Which of 14 crystals of space group Cm has a band gap of 0.24 eV, within 0.06 eV? We calculate the band gap for one candidate at a time with PBE in Quantum ESPRESSO. The crystal structures were relaxed with PBEsol before these calculations.

Known mean atomic mass of each candidate:

```
candidate	mean atomic mass (u)
Ti2FeSeS3	47
Sc3AlIn2N6	40
MgGeO3	29
Ge3Sn2Te2Se2S	90
Sc4In3N7	44
Ge2Sb2Te5	114
Y2Sc2InN5	45
Hf3TeSe4S	112
Y2Sc2GaN5	41
AlB3PN3	17
ScAl4GaN6	26
Cd5PbTeSe2S3	96
Y2Sc2AlN5	36
Ge3Sn2Se2S3	71
```

The search relies on a rule for crystals of space group Cm. From earlier results, those with a higher mean atomic mass mostly show a smaller band gap. First candidate: Y2Sc2InN5. Result: 1.05 eV. Above the target, so we move to a higher mean atomic mass. Ge3Sn2Se2S3 has 71 u and gives 0.23 eV. This crystal meets the target of 0.24 eV. The search ends here.